Among 9 crystals with the zinc-blende structure, we look for one that reaches a band gap of 5.0 eV, within 0.2 eV, calculating each candidate with HSE06 in VASP 6.6.1. PBE provides the relaxed crystal structures that these calculations start from.

For every candidate, we already know the mean atomic mass, listed here:

```
candidate  mean atomic mass (u)
NbP                        61.9
HgSe                      139.8
BeTe                       68.3
LaAs                      106.9
MgS                        28.2
TaAs                      127.9
MgO                        20.2
CdO                        64.2
CaS                        36.1
```

Among crystals with the zinc-blende structure, a higher mean atomic mass mostly goes with a smaller band gap, as earlier results show. The search uses this to choose its candidates.

The search starts with CaS, whose band gap comes out as 4.6 eV.

A lower mean atomic mass should raise the value, so we try MgS (28.2 u) and find 4.4 eV.

The value for MgS moves the wrong way. Clearly the mean atomic mass is not all that counts. A lower mean atomic mass should raise the value, so we try MgO (20.2 u) and find 5.1 eV.

This value meets the target of 5.0 eV, so the search has found its crystal.